Here we search 14 crystals of space group P2/m for a density of 11.588 g/cm³, allowing 0.500 g/cm³ either way. Every calculation is a PBEsol run in Quantum ESPRESSO, made for one candidate before moving on. The known mean atomic masses of the candidates are these.

| candidate | mean atomic mass (u) |
|---|---|
| HfTiMo2N4 | 59.3 |
| ScAlGaInN4 | 39.1 |
| Ti2NbVS8 | 41.3 |
| NaLi2F3 | 15.6 |
| FeSeS | 55.6 |
| Mg5Zn | 31.2 |
| AgAuRh2 | 127.7 |
| ZrTaTe2Se2 | 114.2 |
| NiPdTe4 | 112.6 |
| Ti6CN5 | 30.8 |
| Nb2O5 | 38.0 |
| NbRe3 | 162.9 |
| Cr2WMoN4 | 55.0 |
| FeNiPdPt | 104.0 |

Earlier results for crystals of space group P2/m show that those with a higher mean atomic mass mostly have a higher density. We use this to guide the choice.

We begin with Ti2NbVS8, and its density is found to be 3.881 g/cm³. To bring the value up, we move to ZrTaTe2Se2, whose mean atomic mass of 114.2 u is higher. Its result is 7.588 g/cm³. Since the value is too low, we choose NbRe3, with a higher mean atomic mass of 162.9 u, and obtain 17.767 g/cm³. A straight line through the last two results puts the target at a mean atomic mass of about 133.3 u. Of the candidates left, AgAuRh2 (127.7 u) comes nearest, and it gives 14.074 g/cm³. The search closes without a result. Both the rule used to choose candidates and the values computed so far point to a mean atomic mass in the interval from 114.2 u to 127.7 u, and no candidate left untested lies in it. Of the crystals examined, AgAuRh2 came closest, at 14.074 g/cm³.